## Search for the strain along [11-20] under uniaxial stress that gives AlGaInSb3 (P3m1) a target volume per atom

At which strain along [11-20] under uniaxial stress does AlGaInSb3 (P3m1) have a volume per atom of 31.850 Å³? A deviation of up to 0.020 Å³ is accepted. The search uses MACE-MPA-0 calculations run in MACE. The set of accessible settings is limited to 0, +1.2, +2.4 and +3.6 %.

A first run at +2.4 % gives 32.172 Å³.

Status: the value is too high. Known relation: stretching a crystal usually gives it more volume. Next setting: +1.2 %. Result: 32.018 Å³.

The last two results define a straight line. It meets the target near -0.1 %. The next run is at 0 %, the nearest available setting, and gives 31.854 Å³.

This matches the target of 31.850 Å³ closely enough. The search ends.